A screen of crystals of space group R-3 for a chosen minimum direct gap

Among 8 crystals of space group R-3, we look for a minimum direct gap of 1.685 eV within 0.200 eV. Candidates are run one after another with LDA in ABINIT. The table below lists the formation energy for each candidate, as known from earlier calculations.

| candidate | formation energy (eV/atom) |
|---|---|
| Al2O3 | -3.3919 |
| AlAgC2O6 | -1.8645 |
| AlAuC2O6 | -1.6839 |
| LiAlC2O6 | -2.2772 |
| MgSiS3 | -1.0142 |
| MgSiO3 | -3.1591 |
| Li2ZrMoO6 | -2.7721 |
| AlCuC2O6 | -1.8565 |

The choice is guided by earlier results for crystals of space group R-3: where the formation energy is higher, the minimum direct gap is mostly smaller.

1. The first candidate is Li2ZrMoO6, with a minimum direct gap of 2.383 eV.
2. With the result too high, we turn to AlAgC2O6, which has a higher formation energy (-1.8645 eV/atom). Result: 3.101 eV.
3. This run on AlAgC2O6 went the wrong way, showing that formation energy is not the only factor. We continue the search. With the result too high, we turn to AlAuC2O6, which has a higher formation energy (-1.6839 eV/atom). Result: 1.546 eV.

This crystal is the one sought, so the search ends after three runs.